**Screening crystals that contain molybdenum for a target mean nearest-neighbour distance**

Goal: one of 14 crystals that contain molybdenum with a mean nearest-neighbour distance of 2.10 Å, within 0.03 Å. Candidates are calculated singly with PBEsol in VASP. For every candidate, the mean atomic mass is known in advance and given below.

```
candidate   structure  mean atomic mass (u)
Mo6SbTe8          R-3                   115
NbWMo            Fmm2                   124
TaMo2C2N        P-3m1                    68
HfMo2N3         P-3m1                    69
Ti2NbMoC4        Cmm2                    42
CrMoP2          P-6m2                    52
WMo3             Cmmm                   118
Ba2CeMoSe6     P4/mmm                    98
Zr3Mo2           R-3m                    93
V2WMo2C5         R-3m                    54
Au4Mo            I4/m                   177
WMoO4            Pnc2                    57
MgMoN2           P3m1                    37
NiPtMo2          Pmmm                   111
```

The choice follows what earlier results show for crystals that contain molybdenum, namely that the mean nearest-neighbour distance tends to rise with the mean atomic mass.

I start with WMo3, which gives 2.71 Å.

The result is above the target. Next is Ti2NbMoC4, with a lower mean atomic mass of 42 u, which gives 2.17 Å.

Too high, so I move to a lower mean atomic mass and pick MgMoN2 (37 u). The result is 2.11 Å.

That matches the target of 2.10 Å within the tolerance, and I stop after three runs.